Using r2SCAN in VASP, we search for the strain along [0001] under uniaxial stress that gives Li4Mg2SnPb (R-3m) a volume per atom of 19.5 Å³, within a tolerance of 0.1 Å³. Calculations can be done at -3, -1.5, 0, +1.5 and +3 % and at no other settings.

The first run, at 0 %, gives 19.0 Å³. The current value is too low. From physics, stretching a crystal usually gives it more volume, so the search moves on to +1.5 %. The result is 19.2 Å³. A straight line through the last two runs reaches the target at about +3.8 %. The nearest available setting is +3 %, and it gives 19.5 Å³. This is within the tolerance, and no further runs are needed.

Here are all of these runs together, in the order in which we did them.

| strain (%) | volume per atom (Å³) |
|---|---|
| 0 | 19.0 |
| 1.5 | 19.2 |
| 3 | 19.5 |